For NiAg2Sn (P4/nmm), which biaxial strain in the (110) plane gives a density of 9.936 g/cm³, within 0.010 g/cm³? We answer this with calculations in the unnamed code, using PBEsol. The choice of settings is limited to 0, +1, +2 and +3 %, and no further values can be calculated.

At 0 %, the starting point, the result is 10.110 g/cm³.

As things stand the result is too high. We know that stretching a crystal usually lowers its density, and this points towards +2 %. That setting gives 9.939 g/cm³.

Since this is close enough to 9.936 g/cm³, the search ends at this point.